The goal is a minimum direct gap of 2.025 eV, within 0.100 eV. We test 8 crystals of space group R3m one by one, using LAK in VASP.

The known mean atomic masses of the candidates are as follows.

```
candidate  mean atomic mass (u)
MgHgTe2                   120.0
ScGaO3                     32.5
Si4SnC5                    29.1
CsS3F                      49.6
LiBrO3                     27.0
Al2O3                      20.4
GaAlP2                     39.7
Si3Ge5                     55.9
```

This trend holds for crystals of space group R3m in earlier results: a higher mean atomic mass mostly means a smaller minimum direct gap. It guides the next choice.

For LiBrO3, the first candidate, the minimum direct gap is 4.248 eV.

Too high, so a crystal with a higher mean atomic mass is tried: Si3Ge5, at 55.9 u, which gives 1.145 eV.

A linear estimate from the last two results points to a mean atomic mass near 47.7 u. The closest remaining candidate is CsS3F (49.6 u). Its result is 2.145 eV.

The search found no matching crystal. Judging by the results and the guiding rule, the wanted mean atomic mass lies between 49.6 u and 55.9 u. The untried candidates all fall outside these limits. Of the computed crystals, CsS3F came nearest, at 2.145 eV.